# Nb3CN2 (P-3m1): finding the biaxial strain in the (0001) plane that gives the wanted volume per atom

At which biaxial strain in the (0001) plane does the volume per atom of Nb3CN2 (P-3m1) come to 11.05 Å³, within 0.02 Å³? We run PET-MAD-S 1.6 calculations in UPET 0.3.1 to find out. We restrict the search to -2.4, -1.2, 0, +1.2 and +2.4 %, since the setup allows runs at these settings only.

Our first run uses 0 % and returns 11.15 Å³.

The current value is too high, and stretching a crystal usually gives it more volume. The next run therefore uses −1.2 % and returns 11.05 Å³.

That meets the tolerance, and the search for 11.05 Å³ ends here.